For Ba3ZnP2S (P4/mmm), we vary the thickness of a film with (110) faces and calculate the electron affinity with PBE in VASP until it meets 2.5 eV, within 0.1 eV. Only the settings 6.6, 9.9, 13.2 and 16.5 Å are available for runs.

Starting at 13.2 Å, the calculation gives 2.9 eV. Too high, and with only one run the right direction is unclear, so we probe 16.5 Å, which returns 3.0 eV. Reversing the direction, we try 9.9 Å and get 2.8 eV. Continuing in the same direction, we run at 6.6 Å, which returns 2.5 eV. The target of 2.5 eV is met within the tolerance, so no further run is needed.